The target is a mean nearest-neighbour distance of 1.44 Å (within 0.01 Å) for LiH2ClO (Cmcm). Calculations with PBE in the unnamed plane-wave code locate the required share of Li replaced by Na. Runs are available at 0, 25, 50, 75 and 100 % and at no intermediate values.

Initially, at 25 %, the value is 1.46 Å.

Above target after one run, the search continues at 0 %, with a result of 1.44 Å. Agreement with the target of 1.44 Å is within the tolerance, which concludes the search after two runs.